For H3CF (P2_1/c), the pressure is to be found at which the maximum zone-centre phonon frequency without LO shift equals 3179.48 cm⁻¹ to within 2.00 cm⁻¹. The question is answered by calculations with r2SCAN+D3(BJ), using the unnamed plane-wave code. No settings other than 0, 0.5, 1 and 1.5 GPa were considered in the calculations.

First, a run at 0 GPa is performed, giving 3163.82 cm⁻¹. A value that was too low was obtained in the first run, which used one of the two extreme settings. The remaining candidates all lay on one side, and 0.5 GPa was taken next. The result was 3178.55 cm⁻¹. This value lies within the tolerance, so the search was concluded after two runs.